**Selecting a candidate by band gap from crystals of space group R-3m that contain fluorine**

To find which of 14 crystals of space group R-3m that contain fluorine reaches a band gap of 4.5 eV (within 0.2 eV), candidates were run one by one with G0W0@PBE in VASP 6.6.1. All geometries come from an earlier relaxation with PBEsol. Listed below is the mean atomic mass of each candidate, known in advance.

```
candidate,mean atomic mass (u)
LaOF,58.0
HgPtF6,63.7
NaBrF2,35.2
CaPbF4,53.9
SrCaF4,33.9
BaCdF4,54.3
BaHgF4,69.0
AgHF2,36.7
BiOF,81.3
KAsF6,28.5
SrPbF4,61.8
YOF,41.3
NaClF2,24.1
BaSrF4,50.2
```

Among crystals of space group R-3m that contain fluorine, a higher mean atomic mass has mostly gone with a smaller band gap in earlier results, and the search uses this as a guide.

SrPbF4 was calculated first and gives 7.0 eV. The value is above target. A higher mean atomic mass should help, so BiOF (mean atomic mass 81.3 u) was run next and gives 4.0 eV. Next, BaHgF4, picked for its lower mean atomic mass of 69.0 u because the last value was too low. It returns 4.4 eV. Target of 4.5 eV met. This crystal is the one the search was after.